## A target ionisation energy among films that contain gallium

Which of 13 films that contain gallium has an ionisation energy of 4.968 eV, within 0.100 eV? To answer this, HSE06@PBE calculations are run in GPAW 26.7.0 on one candidate after another. The crystal structures were not relaxed with the method used for the properties but, in a preceding step, with PBE. The following table collects the band gap of every candidate, taken from earlier calculations.

| candidate | crystal structure | film | band gap (eV) |
|---|---|---|---|
| GaBAs2(11-20) | R3m | 11.2 Å | 1.0 |
| GaInTeSe(100) | C2 | 4.2 Å | 1.9 |
| Ga2O3(100) | C2/m | 18.2 Å | 3.7 |
| AlGa2SbPN(010) | – | 7 Å, Sb at the surface | 2.2 |
| K3GaP2(110) | C2/c | 21.8 Å | 1.8 |
| AlGa2Sb3(100) | Imm2 | 4.4 Å | 1.7 |
| AlGaSbP(11-20) | R3m | 6.2 Å | 0.7 |
| Al2GaSb3(010) | Imm2 | 6.6 Å | 0.6 |
| NbGaO4(100) | Cmmm | 6.5 Å | 3.7 |
| Al2Ga3As3P2(100) | Imm2 | 6.0 Å | 1.0 |
| InGaZnO4(11-20) | R3m | 6.7 Å | 3.1 |
| AlGaSe3(010) | Cc | 13.7 Å | 2.3 |
| AlGa4P5(100) | Imm2 | 3.9 Å | 2.7 |

The choice was guided by a trend seen in earlier results for films that contain gallium, namely that a larger band gap mostly comes with a higher ionisation energy.

1. The first calculation is made for Al2Ga3As3P2(100) and gives 5.724 eV.
2. This is too high, so a crystal with a smaller band gap is tried next: Al2GaSb3(010), whose band gap is 0.6 eV. It gives 5.034 eV.

The result agrees with the target of 4.968 eV within the tolerance, and the search among the crystals ends here.